This section looks among 14 point defects in crystals that contain nitrogen for one whose change in volume per atom lies within 0.300 % of -1.660 %. Each candidate was calculated in turn with PET-OMAD-S in UPET.

Earlier calculations provide the following values of the distance to the site's neighbours for the candidates.

| candidate | crystal structure | defect | mean distance to neighbours (Å) |
|---|---|---|---|
| Nb4Al2CN | P-3m1 | Bi-doped, cell of 32 atoms | 2.635 |
| Ga3AsN2 | P3m1 | S-doped, cell of 24 atoms | 2.373 |
| HfNb2Mo3N6 | P-6m2 | 16.7% C | 2.159 |
| Hf2InN | P6_3/mmc | Nb-doped, cell of 32 atoms | 2.242 |
| Al2In4PN5 | Cm | Ge-doped, cell of 24 atoms | 1.961 |
| NbWCN | P3m1 | Mo-doped, cell of 36 atoms | 2.164 |
| ZrHfN2 | P-6m2 | 4.17% P | 2.424 |
| Zr6CN5 | C2/m | 20% As | 2.559 |
| Ti2AlN | P6_3/mmc | W-doped, cell of 32 atoms | 2.122 |
| Zn2SiGeN4 | Pc | 12.5% Al | 1.923 |
| HfTiCN | I-4m2 | Bi-doped, cell of 32 atoms | 2.391 |
| HfNbCN | R3m | Si-doped, +1.5% biaxial strain in the (0001) plane, cell of 28 atoms | 2.441 |
| TiMo3N4 | P-6m2 | 6.25% S | 2.291 |
| Ge3Sn3N8 | Pm | Ga-doped, cell of 28 atoms | 1.900 |

For point defects in crystals that contain nitrogen, earlier results indicate that the change in volume per atom is mostly larger where the distance to the site's neighbours is larger. I chose the candidates accordingly.

A first calculation for Bi-doped HfTiCN gave 3.830 %. To bring the value down, I chose Ge-doped Al2In4PN5, whose distance to the site's neighbours is smaller at 1.961 Å. Its result was 1.017 %. With the result too high, a smaller distance to the site's neighbours was called for, and Ga-doped Ge3Sn3N8 (1.900 Å) came next, giving -1.676 %. That places the crystal within the tolerance, and the search among the candidates ended there.